We sought the pressure at which the lattice parameter c of ZrPtSi4 (Amm2) reaches 12.31 Å, within 0.02 Å. The lattice parameter c was calculated with PBEsol in VASP 6.6.1. Only 0, 3, 6 and 12 GPa are available as settings for the runs.

A first calculation at 0 GPa yields 12.41 Å.

The current result is too high. Because pressure usually shortens the lattice parameters, the search moved to 6 GPa, which gave 12.22 Å.

A straight line through the last two runs reaches the target at about 3.2 GPa. The nearest available setting is 3 GPa, which gives 12.31 Å.

The result is close enough to 12.31 Å, so no further runs were needed.